Screening crystals that contain yttrium for a chosen effective electron mass

This search covers 8 crystals that contain yttrium. The target is an effective electron mass of 0.78 mₑ, within 0.03 mₑ, and each candidate gets its own PBEsol run in Quantum ESPRESSO 7.5.

For each candidate, the minimum direct gap is known from earlier calculations:

```
candidate         minimum direct gap (eV)
Y2AlInN4 (P3m1)                       1.1
YCO (C2/m)                            2.9
Y2ZrPbO6 (R32)                        1.9
LaY3O6 (Cm)                           4.2
YAlN2 (P-4m2)                         2.2
Y2AlGaN4 (Cm)                         1.4
Y2ScAlO6 (P-6m2)                      3.1
LaYAl2O6 (Imm2)                       4.1
```

For crystals that contain yttrium, those with a larger minimum direct gap mostly have a larger effective electron mass. We use this to choose the next candidate.

We start with Y2AlInN4, which gives 0.17 mₑ.

This is too low, so we pick a crystal with a larger minimum direct gap: Y2ScAlO6, at 3.1 eV. It gives 0.88 mₑ.

From the last two results, a straight line gives about 2.8 eV for the minimum direct gap. We take YCO (2.9 eV) and get 0.79 mₑ.

This crystal fits, and the search is done after three runs.